Finding the pressure at which the lattice parameter a of LaScAl2O6 (Imm2) is 5.2525 Å, within 0.0020 Å, took several PBEsol calculations in VASP, which I describe below. I should add that I can only run the calculations at 0, 1.5, 3 and 4.5 GPa and at nothing in between.

To begin with I tried 0 GPa, which gave 5.2912 Å. Since the value was too high and pressure usually shortens the lattice parameters, the sensible next step was 1.5 GPa. It gave 5.2776 Å. A straight line through the last two runs reaches the target at about 4.3 GPa, and the nearest setting available is 4.5 GPa, which gave 5.2517 Å. Since this lies within the tolerance, the search was complete after three runs.

The runs I mentioned are gathered in the following table, in the same order as I ran them.

```
pressure (GPa)   a (Å)
0               5.2912
1.5             5.2776
4.5             5.2517
```